The volume per atom of NbWMo2S8 (P-6m2) was calculated with the unnamed code at the r2SCAN+rVV10+SOC level for several values of the pressure, until a value of 17.892 Å³ was reached within 0.030 Å³. The available settings are restricted to 0, 0.5, 1 and 1.5 GPa.

The search was started at 0 GPa, where 18.425 Å³ was found. The value obtained so far was too high. Since pressure lowers the volume per atom, the search moved to 1 GPa, which gave 18.037 Å³. From a straight line through the two most recent points, the target is expected at about 1.37 GPa. The run at 1.5 GPa, the nearest available setting, yielded 17.877 Å³. With this value, the target is reproduced within the tolerance, and the search was terminated.